Interlayer binding energy of sheets that contain selenium and selection of a candidate

For 11 sheets that contain selenium, the task is to find one whose interlayer binding energy equals 0.09 J/m² within 0.01 J/m², by calculating the interlayer binding energy of single candidates in Quantum ESPRESSO 7.5 with LDA.

The table below lists the layer spacing of the candidates, as determined in earlier calculations.

```
candidate	form	layer spacing (Å)
WSeS	turned 180°, S over W	6.2256
PtTeSe	turned 180°, Te over Te	5.2671
NbTeSe	turned 180°, Se over a hollow	6.3378
NbSe2	turned 180°, Se over a hollow	6.0496
Ga2TeSe	turned 180°, Te over a hollow	7.9223
WSe2	turned 180°, Se over a hollow	6.5650
PtSe2	parallel, Se over Se	6.1934
ZrSeS	turned 180°, S over Zr	5.9148
MoTeSe	parallel, Se over Te	7.3983
SnSe2	turned 180°, Se over Se	6.9031
MoSe2	parallel, Se over a hollow	6.3419
```

The choice of candidates is guided by earlier results for sheets that contain selenium, in which a larger layer spacing mostly goes with a lower interlayer binding energy.

A first calculation for WSeS gave an interlayer binding energy of 0.21 J/m². As the last result is too high, MoTeSe, with a larger layer spacing (7.3983 Å), was calculated next and gave 0.09 J/m². The value falls within the tolerance, so the search was stopped at this crystal.